The question addressed here is at which biaxial strain in the (010) plane the volume per atom of Ni3PtSi3Ge (Pm) comes to 13.043 Å³ within 0.020 Å³. Calculations with PBEsol in VASP provide the answer. Calculations are available only at the settings -1.2, 0, +1.2 and +2.4 %.

The opening run is made at 0 % and gives 12.952 Å³. It is known that stretching a crystal usually gives it more volume. As the result so far is too low, the search moves to +1.2 %, where the value is 13.055 Å³. The result therefore matches the target of 13.043 Å³ within the tolerance, and no further runs are needed.